# A screen of crystals of space group R3m for a target Debye temperature

Candidates are calculated one after another until one has a Debye temperature of 374.26 K, within 6.00 K. The pool holds 11 crystals of space group R3m. The method is PET-MAD-S 1.6 in UPET.

Already known for all candidates is the mean atomic mass. It appears in the table.

```
candidate	mean atomic mass (u)
TiRe3Te4S4	103.8
CoCuSeO	54.4
Sr2CdPt	120.7
Ga4InAs4N	70.7
Si4Ge4SnC	53.4
Ga2In2SbP3	73.0
GaIn3SbP3	78.6
MgZn3HgSe5	81.6
TiMoN2	43.0
ZrHf2AsC	107.0
Al2GaIn2Sb5	96.2
```

The choice of candidate follows a rule for crystals of space group R3m. In earlier results, a higher mean atomic mass mostly came with a lower Debye temperature.

The search starts with Al2GaIn2Sb5. The result is 226.11 K. A result that is too low calls for a lower mean atomic mass. The candidate TiMoN2 has 43.0 u. It yields 370.70 K. With this result the search is complete after two runs. This crystal is the answer.